How a crystal with a target volume per atom is picked out from crystals that contain aluminium

The task is to find which of 16 crystals that contain aluminium has a volume per atom of 24.93 Å³, within 0.70 Å³. For this, the volume per atom of one candidate after another is calculated with MACE-MPA-0, using MACE 0.3.16. Each candidate has a known mean atomic mass, and these values are listed in the following table.

| candidate | structure | mean atomic mass (u) |
|---|---|---|
| Al2Ni2Cu | P3m1 | 46.98 |
| AlGa3Sb4 | P3m1 | 90.40 |
| AlGa2In3As4P2 | C222 | 72.71 |
| AlGa3InAs4P | Cm | 68.16 |
| TiAl2 | fluorite | 33.94 |
| MgAl2N2 | R-3m | 21.26 |
| Cr2AlCo | F-43m | 47.48 |
| Al3Co | R-3m | 34.97 |
| LaAl2GaO6 | R3 | 35.86 |
| TaAlC2 | P4/mmm | 57.99 |
| AlGa3AsPN2 | Cm | 46.26 |
| Al2SbP | P3m1 | 51.67 |
| Zn2Al7 | P-31m | 35.51 |
| AlGaCu2Se2S2 | C2 | 55.73 |
| AlIn3As4 | Cm | 83.89 |
| Al2TeO6 | P4_2/mnm | 30.84 |

In earlier results for crystals that contain aluminium, crystals with a higher mean atomic mass mostly showed a larger volume per atom. Candidates are therefore picked with this trend in mind. The first candidate is AlGa3InAs4P, for which a volume per atom of 24.11 Å³ is obtained. The value is too low. The next candidate is therefore AlGa2In3As4P2, whose mean atomic mass of 72.71 u is higher, and 25.57 Å³ is found for it. This crystal is therefore the one that was looked for, and the search is complete.